The question is which strain along [0001] under uniaxial stress brings the net spin moment per atom of V3Fe3Sn2 (P-6m2) to 0.776 μB, within 0.005 μB. Each run uses PBE in VASP. Runs can be made at 0, +1.5, +3 and +4.5 % and at no other settings.

The search starts at 0 % and gets 0.686 μB. The first run used the extreme setting and gave a value that is too low, so only settings on one side remain. The next is +1.5 %, which gives 0.722 μB. The step helped but fell short. A run further on, at +4.5 %, yields 0.779 μB. That is close enough to 0.776 μB, within tolerance, so no further run is made. Interpolating between runs puts exactly 0.776 μB at about +4.34 %.